Setting the mean nearest-neighbour distance of LiCoO2 (R-3m) by varying the biaxial strain in the (10-10) plane

We ask at which biaxial strain in the (10-10) plane the mean nearest-neighbour distance of LiCoO2 (R-3m) reaches 1.9291 Å, within 0.0020 Å. We answer this with PBEsol calculations in Quantum ESPRESSO 7.5. Calculations are available only at -3, -2, -1 and 0 %.

We begin with -3 %, which gives 1.9197 Å. The current result is too low. It is known that stretching a crystal usually moves its atoms apart. This points to -1 %, which yields 1.9409 Å. A linear estimate places the target near -2.1 %. The closest available setting is -2 %. The run gives 1.9302 Å. With this result inside the tolerance, the search stops.